### Looking through crystals of space group Imma for a crystal of the right maximum zone-centre phonon frequency without LO shift

Out of 11 crystals of space group Imma, which one has a maximum zone-centre phonon frequency without LO shift of 844.60 cm⁻¹, to within 20.00 cm⁻¹? I calculated the candidates one by one with PET-OMAD-S in UPET.

For each candidate we already have the mean nearest-neighbour distance from earlier calculations:

```
candidate,mean nearest-neighbour distance (Å)
HfSnSe4,2.675
LuGaSn,2.850
Zr4SiC,2.349
AlCuIr,2.447
TiSnS4,2.452
Ti4SiC,2.186
ZrTaW,2.818
TiCoCuO4,1.939
MgPtPb,2.758
CdNiO4,1.727
ZrNbW,2.854
```

Among crystals of space group Imma, the earlier results show a trend: a larger mean nearest-neighbour distance mostly comes with a lower maximum zone-centre phonon frequency without LO shift. This tells us where to look. For the first calculation I took TiCoCuO4. The result is 618.17 cm⁻¹. Since the result is too low, I moved to a crystal with a smaller mean nearest-neighbour distance, namely CdNiO4 (1.727 Å), which gives 846.32 cm⁻¹. With this result the crystal counts as a match for 844.60 cm⁻¹, and no further candidates need to be checked.